We have 10 films that contain silicon and want the one whose ionisation energy is 8.7 eV, within 0.2 eV. Each candidate gets its own optB88-vdW calculation in SIESTA, one after another. The starting point is a set of structures relaxed with PBE, a different method from the one behind these results.

Here is the band gap for each candidate, taken from earlier calculations:

| candidate | crystal structure | film | band gap (eV) |
|---|---|---|---|
| TiPtSi(110) | half-Heusler | 10.4 Å | 0.2 |
| Si5Ge(11-20) | P3m1 | 3.9 Å, H-capped | 2.2 |
| SiC(110) | zinc blende | 6.2 Å, H-capped | 2.6 |
| Si2CN4(100) | Aea2 | 5.5 Å | 3.5 |
| SiO2(0001) | P3_121 | 9.2 Å | 3.7 |
| SiGeO4(110) | C222_1 | 5.1 Å | 4.2 |
| MgSiN2(010) | Pna2_1 | 6.5 Å | 2.7 |
| ZnSiN2(11-20) | R3m | 9.2 Å | 1.2 |
| SiGe5(010) | Imm2 | 6.1 Å, H-capped | 1.3 |
| ZrSiC2(11-20) | P6_3mc | 8.3 Å | 1.0 |

For films that contain silicon, earlier results show that the band gap and the ionisation energy mostly rise together, with a larger band gap going along with a higher ionisation energy, and that guides the search.

The first calculation is for TiPtSi(110), and the result is 4.1 eV. We're below the target, so we pick SiO2(0001), whose band gap of 3.7 eV is larger. That gives 8.6 eV. That matches the target of 8.7 eV, so this is the crystal the search was after.